## Target reflectance at 589 nm of Mg4ZnHgAs4 (P3m1) and the strain along [0001] under uniaxial stress that yields it

Calculations with TPSS in VASP determine at which strain along [0001] under uniaxial stress the reflectance at 589 nm of Mg4ZnHgAs4 (P3m1) comes to 43.5 % within 0.1 %. The available settings are limited to -4.5, -3, -1.5 and 0 %.

At 0 %, the first calculation yields 44.4 %.
The result at the extreme setting exceeds the target, which leaves settings on a single side. Of these, -3 % is the next to run, and it returns 43.4 %.
The search therefore ends after two runs, since the result falls within the tolerance.
Interpolating between the runs, we estimate that exactly 43.5 % is reached at about -2.70 %.